Selecting from aluminium-doped crystals by substitution energy

The task is to find which of 13 aluminium-doped crystals has a substitution energy of -0.49 eV, within 0.06 eV. The substitution energy is calculated for one candidate at a time with SevenNet-l3i5 in SevenNet.

The table below lists the change in volume per atom of every candidate, as known from earlier calculations.

| candidate | crystal structure | defect | change in volume (%) |
|---|---|---|---|
| MgCdS2 | P3m1 | Al-doped, cell of 36 atoms | -1.27 |
| Sn3Pb4Se5S2 | Imm2 | Al-doped, cell of 28 atoms | -1.25 |
| HfGeO4 | I4_1/a | Al-doped, cell of 24 atoms | -0.11 |
| V3Co | Pm-3n | Al-doped, cell of 32 atoms | 1.11 |
| SiGe3C | R3m | Al-doped, cell of 40 atoms | 0.04 |
| MnZnNi6 | P4/mmm | Al-doped, cell of 32 atoms | -0.26 |
| SiGe2 | P3m1 | Al-doped, +4.5% biaxial strain in the (0001) plane, cell of 24 atoms | 0.51 |
| MgZnSe2 | R-3m | Al-doped, cell of 28 atoms | -0.26 |
| GeC | R3m | Al-doped, cell of 30 atoms | -0.33 |
| YZn | CsCl type | Al-doped, cell of 32 atoms | 0.22 |
| Si3Ge3N8 | P31c | Al-doped, cell of 28 atoms | 0.53 |
| YGa2N3 | P3m1 | Al-doped, cell of 24 atoms | -0.71 |
| SiGeSn2O8 | Cmmm | Al-doped, cell of 24 atoms | -3.75 |

For aluminium-doped crystals, earlier results suggest that the substitution energy is mostly higher when the change in volume per atom is larger. The choice of candidates follows this trend.

Our first calculation, for Al-doped YGa2N3, gives a substitution energy of -1.65 eV.

Too low, so we choose a larger change in volume per atom. The next candidate is Al-doped V3Co (1.11 %), which gives 0.34 eV.

A linear estimate based on the last two results points to a change in volume per atom of about 0.35 %. The nearest candidate still available is Al-doped YZn, with 0.22 %. It gives -0.13 eV.

Fitting a straight line to the last two results places the target at a change in volume per atom of about -0.46 %. Al-doped GeC, at -0.33 %, is the closest of those left, and its result is -0.47 eV.

Since this matches -0.49 eV within the tolerance, the search ends with this crystal.